Adjusting strain along [11-20] under uniaxial stress to reach a target band gap in GaSe (R3m)

This search finds the strain along [11-20] under uniaxial stress that brings the band gap of GaSe (R3m) to 0.69 eV, with a tolerance of 0.01 eV. All runs were done with LDA in GPAW. Keep in mind that the geometries come from an earlier relaxation with HSE06+D3. Only the settings 0, +0.5, +1 and +1.5 % can be used here, so any value in between has to be judged from these runs.

We start at 0 %. This gives 0.78 eV. Starting from an extreme setting, the first result was too high. Settings on that side are exhausted by definition, so we move inward to +1 %. The result there is 0.70 eV. This is acceptably close to the target of 0.69 eV, so the search is complete.